### Crystals of space group C2/m screened by formation energy

Of 11 crystals of space group C2/m, one with a formation energy of -1.58 eV/atom, within 0.09 eV/atom, is sought. Each candidate is calculated in turn with BLYP in SIESTA 5.4.2. Already available for all candidates is the mean atomic mass:

| candidate | mean atomic mass (u) |
|---|---|
| V2CuO6 | 29.05 |
| Sc4AlInN6 | 33.81 |
| ZrTiW2C4 | 69.35 |
| Li2AgBr3 | 60.24 |
| CaV2O6 | 26.44 |
| ZrAlW2C4 | 66.74 |
| IrRu3O8 | 51.95 |
| Li2AgCl3 | 38.02 |
| Co3Cu | 60.09 |
| Co3Pd | 70.80 |
| Y2C3N6 | 27.08 |

Trend for crystals of space group C2/m from earlier results: higher mean atomic mass, mostly higher formation energy. The candidates are chosen accordingly.

1. Starting with Li2AgBr3, the formation energy comes out as -1.41 eV/atom.
2. Since the last result is too high, the next candidate has a lower mean atomic mass: Co3Cu, at 60.09 u, giving 0.10 eV/atom.
3. The result for Co3Cu moved away from the target, against the rule of thumb. So mean atomic mass is not all that counts. The search continues. Since the last result is too high, the next candidate has a lower mean atomic mass: V2CuO6, at 29.05 u, giving -2.11 eV/atom.
4. The linear estimate for the mean atomic mass is about 36.49 u, and of the remaining candidates Li2AgCl3 comes nearest, with 38.02 u. It gives -1.63 eV/atom.

This meets the target of -1.58 eV/atom, so the search ends with this crystal.